## Identifying, among crystals that contain arsenic, a crystal with a given density of states near the Fermi level

Which of 8 crystals that contain arsenic comes to a density of states near the Fermi level of 0.36 states/eV per atom, within 0.02 states/eV per atom, was determined through successive PBE+rVV10L calculations in VASP, one candidate per run. Before the calculations, the structures were relaxed with PBE.

For all candidates, the mean atomic mass is known beforehand, as shown below.

```
candidate,mean atomic mass (u)
Au2As2TeSe2S3 (Cm),92.55
Ag2As2TeSe2S3 (Cm),74.73
Mo2AsP (Pmc2_1),74.45
ZnSiSbAs (R3m),72.54
Cu2As2TeSe2S3 (Cm),65.87
TiMnSbAs (P3m1),74.87
TiMnBiAs (P3m1),96.68
SrPd2As2 (I4/mmm),90.06
```

In earlier results for crystals that contain arsenic, the mean atomic mass and the density of states near the Fermi level mostly rise together, and this relation guided which candidate came next.

A calculation for TiMnSbAs, the first candidate, yields 0.69 states/eV per atom.

This is too high, so a crystal with a lower mean atomic mass is taken next: Cu2As2TeSe2S3, with a mean atomic mass of 65.87 u. It gives 0.30 states/eV per atom.

The result lies below the target, and the search moves to a higher mean atomic mass. For ZnSiSbAs (72.54 u) the calculation yields 0.34 states/eV per atom.

ZnSiSbAs, at 0.34 states/eV per atom, fulfils the requirement, completing the search after three runs.